### The band gap of crystals of 5 elements and the search for a wanted value

Among 17 crystals of 5 elements, the task is to identify a crystal whose band gap equals 1.779 eV within 0.200 eV. Each candidate in turn is calculated with PBEsol in CP2K. The crystal structures used here had been relaxed beforehand with r2SCAN. The following table gives the mean atomic mass of each candidate, which is known beforehand.

| candidate | mean atomic mass (u) |
|---|---|
| BaSrHfSnO6 (P4/mmm) | 61.8 |
| BaSrHfNbO6 (F-43m) | 59.2 |
| CdCu2SiTe3Se (Cm) | 91.2 |
| BaSrZrTiO6 (P4/nmm) | 46.0 |
| YTaNbAlO8 (P2) | 43.1 |
| BaSrTiSnO6 (Pmmm) | 48.8 |
| Sr2Ti2Bi2OF2 (I4/mmm) | 82.5 |
| KLaZrSnO6 (I-4) | 48.4 |
| Nb3Ru3Si2GeSn (Pm) | 82.9 |
| HfTi2Nb2C2N3 (Imm2) | 52.6 |
| BaSrTiNbO6 (Pmmm) | 46.2 |
| Zr3HfNbC3N2 (Imm2) | 60.9 |
| Cs3KP2O6F2 (Pmn2_1) | 45.3 |
| KPH2SeO3 (Cm) | 24.9 |
| Sr2Al3Ge3PbH3 (R3) | 57.0 |
| NiPt4WMoSi5 (Pm) | 104.9 |
| BaSrHfTiO6 (P4/mmm) | 54.7 |

The choice was guided by a trend seen in earlier results for crystals of 5 elements, namely that a higher mean atomic mass mostly comes with a smaller band gap.

1. The first calculation is made for YTaNbAlO8 and gives 3.388 eV.
2. This is too high, so a crystal with a higher mean atomic mass is tried next: BaSrHfSnO6, whose mean atomic mass is 61.8 u. It gives 1.845 eV.

With this result the search is complete: this crystal is the one that was looked for, and it took two runs to find it.